Calculations with r2SCAN in the unnamed plane-wave code are carried out at several settings of pressure in order to determine where the density of In3Au2Pd (R3m) reaches 10.90 g/cm³, within 0.04 g/cm³. Calculations are available only at the following settings: 0, 2, 4 and 8 GPa.

At 0 GPa, the starting point, the calculation returns 10.56 g/cm³. At this stage the result is too low. It is known that pressure raises the density. The search therefore moves to 2 GPa, where the calculated value is 10.79 g/cm³. The last step went in the right direction but not far enough, so the next run is made further on, at 4 GPa. It gives 11.00 g/cm³. The workflow reports no setting within the tolerance. The target of 10.90 g/cm³ falls between the results for the adjacent settings 2 GPa and 4 GPa. The smaller deviation occurs at 4 GPa, which gives 11.00 g/cm³, and a straight-line interpolation between the two results reaches the target at about 3.0 GPa.

The following table records every run described above, in the order of execution.

```
pressure (GPa)  density (g/cm³)
0                         10.56
2                         10.79
4                         11.00
```